### The search for a specified ionisation energy among films that contain nitrogen

Among 8 films that contain nitrogen, we seek one with an ionisation energy of 3.61 eV (within 0.05 eV). Candidates are calculated singly, with vdW-DF2 in SIESTA, until one meets this. Before these calculations, the structures were relaxed with PBE. The following table shows the band gap of the candidates, as found in earlier calculations.

| candidate | crystal structure | film | band gap (eV) |
|---|---|---|---|
| MgSiN2(010) | Pna2_1 | 16.2 Å | 3.069 |
| B2PN(11-20) | R3m | 8.7 Å | 0.679 |
| MgSnN2(11-20) | P3m1 | 6.9 Å | 0.479 |
| Sc5GaN6(100) | C2/m | 13.5 Å | 0.325 |
| ZnGeN2(11-20) | R3m | 8.1 Å | 0.377 |
| ScInN2(010) | C2/m | 6.5 Å | 0.359 |
| Ga2PN(11-20) | P3m1 | 7.1 Å | 1.006 |
| BN(10-10) | wurtzite | 8.8 Å | 4.005 |

Within films that contain nitrogen, earlier calculations suggest that a larger band gap usually comes with a higher ionisation energy. That tendency guides which candidate is tried next.

First, BN(10-10) is calculated, giving 6.70 eV.

That is too high, so the next candidate is a crystal with a smaller band gap: Sc5GaN6(100), whose band gap is 0.325 eV. It gives 3.64 eV.

Since this agrees with 3.61 eV, the crystal sought has been found, after two runs.